**Selection of crystals of space group P3m1 with a given minimum direct gap**

Using LDA in CP2K, the minimum direct gap of 12 crystals of space group P3m1 is calculated one candidate at a time until one lies within 0.07 eV of 0.46 eV.

The following table gives each candidate with its formation energy, taken from earlier calculations.

| candidate | formation energy (eV/atom) |
|---|---|
| GaIn3Se4 | -0.495 |
| Ga3AlAs4 | -0.363 |
| Al2Ga3InAs6 | -0.348 |
| CdPbI4 | -0.946 |
| Mg4TeSe3 | -1.070 |
| ScInO3 | -2.759 |
| SnPbSeC | 0.598 |
| Al4AsP3 | -0.592 |
| LaYSe3 | -1.863 |
| SiSeS | -0.539 |
| GeBi2Sb2Te7 | -0.146 |
| Al2AsP | -0.555 |

Among crystals of space group P3m1, a higher formation energy has mostly gone with a smaller minimum direct gap in earlier results, and the search uses this as a guide.

1. We start with CdPbI4, which gives 2.08 eV.
2. Above the target, the search moves to a higher formation energy and takes SnPbSeC (0.598 eV/atom). This gives 0.45 eV.

With a result inside the tolerance, this is the crystal sought, found after two runs.